Crystals of space group Pmm2 screened for a target estimated Vickers hardness

The aim is to identify, among 14 crystals of space group Pmm2, one with an estimated Vickers hardness of 3.3 GPa (within 0.4 GPa), calculating candidates one after another with PBEsol in GPAW.

From earlier calculations, the volume per atom is already known for every candidate. These values are collected below.

```
candidate  volume per atom (Å³)
GaIn3Sb4                   32.8
GaAl3As4                   23.0
Al4SbAs3                   24.4
Al4As3P                    22.3
AlIn3Sb4                   32.8
Si3SnC4                    11.6
GaB3As4                    15.7
Al4SbAsP2                  23.0
AlInAsP                    24.0
AlIn3As4                   26.6
GaIn3As4                   26.8
Si11Ge                     20.3
Al8SbAs7                   23.7
Ga4SbAs3                   24.3
```

In earlier results for crystals of space group Pmm2, a larger volume per atom usually came with a lower estimated Vickers hardness. Candidates were selected with this in mind.

Calculation starts with Al4SbAsP2, which gives 5.9 GPa.

Too high. A crystal with a larger volume per atom is chosen, AlIn3As4 (26.6 Å³), and gives 4.5 GPa.

The value lies above the target. The search therefore moves to GaIn3As4, whose volume per atom of 26.8 Å³ is larger, and obtains 4.4 GPa.

As the value is above the target, GaIn3Sb4 is chosen next for its larger volume per atom of 32.8 Å³, and it gives 3.3 GPa.

This crystal is therefore the one sought, and the search ends here.